**TiPtSi2 (Pmmm): Fermi velocity against strain along [010] under uniaxial stress**

Target: Fermi velocity of TiPtSi2 (Pmmm) equal to 5.038 ×10⁵ m/s ± 0.010 ×10⁵ m/s, varying the strain along [010] under uniaxial stress. Method: LAK, run in VASP 6.6.1. Calculations are available only at the following settings: -3, -2, -1 and 0 %.

At -2 % the calculation yields 5.136 ×10⁵ m/s. The value exceeds the target, and the direction of the dependence is not yet known. A second run at -1 % gives 5.038 ×10⁵ m/s. The result, 5.038 ×10⁵ m/s at -1 %, lies within the tolerance. The search ends after two runs.